Searching crystals of space group P4mm that contain platinum for a given Fermi velocity

The task is to find a crystal with a Fermi velocity of 3.0 ×10⁵ m/s, within 0.1 ×10⁵ m/s, among 8 crystals of space group P4mm that contain platinum. Each candidate is calculated separately with WC in FLEUR MaX-R8.1. The structures used here come from an earlier relaxation with PBE.

The following table gives the known mean atomic mass of each candidate.

| candidate | mean atomic mass (u) |
|---|---|
| CoNiPdPt | 104.8 |
| FeNiPtW | 123.4 |
| TaFeNiPt | 122.6 |
| CoNiCuPt | 94.1 |
| TiCoCuPt | 91.4 |
| CrFeNiPt | 90.4 |
| MnCoNiPt | 91.9 |
| FeNiPtMo | 101.4 |

Earlier results for crystals of space group P4mm that contain platinum show that those with a higher mean atomic mass mostly have a higher Fermi velocity. This trend guides the choice of the next candidate.

The search starts with TiCoCuPt. The result is 2.5 ×10⁵ m/s. The value lies below the target. A higher mean atomic mass is called for, and CoNiPdPt, at 104.8 u, gives 3.2 ×10⁵ m/s. The last two results define a straight line. It reaches the target at a mean atomic mass of roughly 101.0 u, so FeNiPtMo, at 101.4 u, is next. Its value is 3.2 ×10⁵ m/s. The value lies above the target. A lower mean atomic mass is called for, and CoNiCuPt, at 94.1 u, gives 3.0 ×10⁵ m/s. This meets the target of 3.0 ×10⁵ m/s within the tolerance. The crystal sought has been found after four runs.